The question addressed here is at which biaxial strain in the (110) plane the volume per atom of Al5As2P3 (I-4m2) reaches 20.90 Å³, within 0.02 Å³, and calculations with UPET at the PET-OMat-S+D3(BJ) level are used to answer it. Calculations are available only at -2.25, -1.5, -0.75 and 0 %, so the answer has to be drawn from these settings.

The first run, at 0 %, gives 21.22 Å³. The result so far was too high, and since stretching a crystal usually gives it more volume, the next run used -0.75 %, which gave 21.06 Å³. A linear estimate based on the two latest runs gives roughly -1.50 %, and the calculation at the closest available setting, -1.5 %, returns 20.90 Å³. Since this meets the target of 20.90 Å³ within the tolerance, the search ended here, having required three runs in all.